So for GeC (P3m1), we're looking for the biaxial strain in the (0001) plane where the mean nearest-neighbour distance comes out at 1.9439 Å, within 0.0040 Å. The runs are PBEsol+D3(BJ), done in VASP 6.6.1. The choices are -4.5, -3, -1.5 and 0 %. Those are the only settings we can run.

Start with 0 %. It comes out at 1.9771 Å. Right now we are too high. Here is the physics: stretching a crystal usually moves its atoms apart. That points to −3 %. The result is 1.9366 Å. So the target lies between the results at −3 % and 0 %. We pick −1.5 %, which sits between them. It gives 1.9564 Å. No setting hits the target. 1.9439 Å falls between the results of −3 % and −1.5 %, which are neighbours. Both miss the tolerance. −3 % comes closest, at 1.9366 Å. Drawing a line between them, we would hit the target near −2.4 %.